At which shear strain between [001] and [110] does VRu (CsCl type) attain a mean nearest-neighbour distance of 2.5786 Å, to within 0.0030 Å? This was determined from PBE calculations performed with CP2K. Calculations are available only at the following settings: 0, +1.8, +3.6 and +5.4 %.

The first setting, 0 %, gives a value of 2.6015 Å. A value above the target at the limiting setting restricted the search to the settings on the opposite side. Accordingly, +3.6 % was chosen for the second run, and it gave 2.5574 Å. A linear estimate from the last two results places the target near +1.9 %. At the closest available setting, +1.8 %, we obtain 2.5794 Å. With the target of 2.5786 Å reproduced within the tolerance, the search is complete.

All of the calculations discussed in this section are listed below in the order of execution.

```
strain (%)  mean nearest-neighbour distance (Å)
0                                        2.6015
3.6                                      2.5574
1.8                                      2.5794
```